This workflow searches 8 crystals that contain gallium for one whose transverse speed of sound equals 2.21 km/s to within 0.06 km/s, calculating candidates one after another with SevenNet-l3i5 in SevenNet.

For all candidates the mean atomic mass is known in advance, as the following table shows.

```
candidate    structure  mean atomic mass (u)
MgGaIn2          I-4m2                  80.9
AlGa2InO6           Pm                  37.7
Ga4SbAsP2          I-4                  67.2
Al3GaS6            R-3                  34.3
Ga2InAs2P         P3m1                  72.5
AlGaIn2S6        P-6m2                  51.9
Zn6Al3GaO12         Cm                  33.4
GaInSb2           C222                 107.0
```

Earlier results for crystals that contain gallium indicate that a higher mean atomic mass mostly goes with a lower transverse speed of sound, and the workflow uses this to choose among the candidates.

1. For AlGa2InO6, the first crystal calculated, the transverse speed of sound is 3.09 km/s.
2. With the last result too high, Ga4SbAsP2 is chosen next for its higher mean atomic mass of 67.2 u. Its calculation gives 2.63 km/s.
3. This is too high, so the next candidate should have a higher mean atomic mass. The choice is MgGaIn2, whose mean atomic mass is 80.9 u, and it gives 0.60 km/s.
4. From the last two points, a linear estimate suggests a mean atomic mass of roughly 70.0 u. The candidate nearest to this is Ga2InAs2P, with 72.5 u, and its result is 2.46 km/s.

The search finishes without success after four runs. The computed values, read together with the selection rule, narrow the expected mean atomic mass to the range from 72.5 u to 80.9 u, and no candidate that has not yet been run lies within it. The closest of the completed calculations was for Ga2InAs2P, which gave 2.46 km/s.